We want a crystal among 17 crystals of space group Imma that contain oxygen whose mean nearest-neighbour distance is 2.16 Å to within 0.02 Å. Each candidate is calculated separately with rigid-ion Morse in LAMMPS.

The mean atomic mass of each candidate is known in advance and given below.

| candidate | mean atomic mass (u) |
|---|---|
| Mg2TiO4 | 22.92 |
| TiMnNiO4 | 32.21 |
| BaZrO3 | 55.31 |
| TiZnO3 | 32.25 |
| ZnCoSiO4 | 30.91 |
| SrZrO3 | 45.37 |
| BaZrTi2O7 | 39.66 |
| Mg2SnO4 | 33.05 |
| ScAlMgO4 | 22.89 |
| CaMgO2 | 24.10 |
| TiMnO3 | 30.16 |
| SrSnO3 | 50.87 |
| MgAl2O4 | 20.32 |
| ScAlO3 | 23.99 |
| CaTiO3 | 27.19 |
| CaMnSnO4 | 39.67 |
| BaTi2SnO7 | 42.16 |

In earlier results on crystals of space group Imma that contain oxygen, the mean nearest-neighbour distance was mostly larger for those with a higher mean atomic mass. This trend guides the choice. Mg2TiO4 is calculated first and gives 1.96 Å. The result lies below the target. A crystal with a higher mean atomic mass comes next, BaZrTi2O7 (39.66 u), and gives 2.01 Å. The last result is below the target, so SrSnO3 follows, whose mean atomic mass of 50.87 u is higher. It yields 2.16 Å. This crystal is the one that was looked for, so the search ends after three runs.